The aim is to find the biaxial strain in the (110) plane at which the Young's modulus of Al2Os (I4/mmm) equals 343.2 GPa, within a tolerance of 2.0 GPa. The calculations use PBEsol in Quantum ESPRESSO. The set of settings at which calculations were possible is limited to -1, -0.5, 0, +0.5 and +1 %.

Calculated at 0 %, the value is 361.1 GPa. This value is too high. Since a single run does not indicate in which direction to proceed, a second calculation is made at +0.5 %, which yields 351.8 GPa. A linear estimate from the last two runs places the target near +0.96 %. The closest setting that can be used is +1 %, and there the value is 342.4 GPa. The result is therefore within the tolerance, and the search concludes.